Which of these 10 crystals of three elements comes to an effective electron mass of 0.11 mₑ, within 0.02 mₑ? Each is calculated in turn with PBE using VASP.

Known from earlier work, the band gap of each candidate is shown below.

```
candidate,band gap (eV)
Ge2SnN4 (R3m),0.717
CsGeCl3 (R3m),2.081
Tl2SnCl6 (Fm-3m),2.464
LiTlBr2 (P4/mmm),1.896
Li3Ag2F5 (Immm),1.271
Cs2SiF6 (Fm-3m),6.897
CsLi3O2 (P-3m1),2.061
MgGa2Se4 (I-42m),1.094
PBrF4 (P4/nmm),2.118
HfSi3O8 (C2),5.100
```

The choice of candidate follows a pattern seen earlier for crystals of three elements. Where the band gap is larger, the effective electron mass is mostly larger as well.

First comes LiTlBr2, whose effective electron mass is 0.37 mₑ.

This is too high, so a crystal with a smaller band gap is next: Ge2SnN4, with 0.717 eV. It gives 0.12 mₑ.

This result lies within the tolerance, which identifies the crystal being searched for.